The aim is the strain along [0001] under uniaxial stress at which the volume per atom of NdPt5 (P6/mmm) comes to 19.007 Å³, within 0.010 Å³. The runs use SevenNet-l3i5 in SevenNet 0.13.0. Only the settings -1, 0, +1 and +2 % can be computed.

At 0 %, the first run yields 18.869 Å³.

It is known that stretching a crystal usually gives it more volume. The value so far is too low, so the search continues with +2 %, which yields 19.010 Å³. The result lies close enough to 19.007 Å³, within the tolerance, and the search is complete.